At which biaxial strain in the (111) plane does the density of InAg3 (Cu3Au type) come to 9.591 g/cm³, within 0.007 g/cm³? The search answers this with PBE calculations in the unnamed code. Calculations are available only at -0.8, 0, +0.8 and +1.6 %.

The first run is at +1.6 %. It gives 9.462 g/cm³.

A result that is too low calls for a change of setting. The change is chosen because stretching a crystal usually lowers its density. +0.8 % is taken next. It yields 9.535 g/cm³.

The last two runs define a straight line. It meets the target at about +0.19 %. The next run is at 0 %, the nearest available setting, and gives 9.576 g/cm³.

The direction is right, the step too short. The next setting is -0.8 %. It yields 9.611 g/cm³.

-0.8 % and 0 % are neighbouring settings. The target of 9.591 g/cm³ lies between their results. Neither result is within the tolerance. The closer one is 0 %, with 9.576 g/cm³. A straight line between the two results reaches the target at about -0.34 %.